Our aim is a density of 5.22 g/cm³ for Ga2In3As5 (I-4m2), within 0.01 g/cm³, by choosing the biaxial strain in the (100) plane. We find the right setting through optB88-vdW calculations done with CP2K 2026.2. The settings open to us are limited to -1.5, -1, -0.5 and 0 %, so only these can be considered.

We start with 0 % and obtain 5.16 g/cm³. The result is too low. Physics helps with the next choice here: stretching a crystal usually lowers its density. Following this, we move to -0.5 %, which gives 5.19 g/cm³. By a linear estimate through the last two runs, the target lies near -1.00 %. The run at -1 %, the nearest available setting, gives 5.23 g/cm³. This is within the tolerance, so the search ends here.